Among 12 crystals that contain indium, we look for one with a maximum zone-centre phonon frequency without LO shift within 10 cm⁻¹ of 406 cm⁻¹. Calculations with PET-OMat-S+D3(BJ) in UPET 0.3.1 are run for one candidate at a time.

From earlier calculations we know the volume per atom of each candidate. These values are collected below.

```
candidate         volume per atom (Å³)
Ga4InSbAs4 (R3m)                25.244
K2InAgF6 (Fm-3m)                17.797
InBrO (Pmmn)                    21.668
GaIn2P3 (Cmc2_1)                23.604
InSb3Te4Se2 (Cm)                29.491
InB5P3N3 (Amm2)                 13.255
GaIn5P6 (P-4m2)                 24.613
Al2In4SbAs5 (Cm)                27.467
Al2Ga5InAs8 (Cm)                23.564
Ga3InAs4 (P-43m)                24.342
AlGaIn4Sb6 (Cm)                 32.935
GaIn3Te4 (P3m1)                 33.715
```

The choice is guided by earlier results for crystals that contain indium, in which a larger volume per atom mostly comes with a lower maximum zone-centre phonon frequency without LO shift. The first candidate is GaIn5P6, with a maximum zone-centre phonon frequency without LO shift of 344 cm⁻¹. The result is below the target. We therefore turn to a crystal with a smaller volume per atom, namely GaIn2P3 (23.604 Å³), and obtain 362 cm⁻¹. Too low. A smaller volume per atom should help, so the next candidate is Al2Ga5InAs8, with a volume per atom of 23.564 Å³. It gives 366 cm⁻¹. To bring the value up, we pick a crystal whose volume per atom is smaller: InBrO, at 21.668 Å³. The result is 604 cm⁻¹. We can now state the result of the search. Based on what has been computed and on the rule that directed the choices, the volume per atom we are looking for lies between 21.668 Å³ and 23.564 Å³. No untried candidate falls within these limits. The closest result remains that of Al2Ga5InAs8, at 366 cm⁻¹.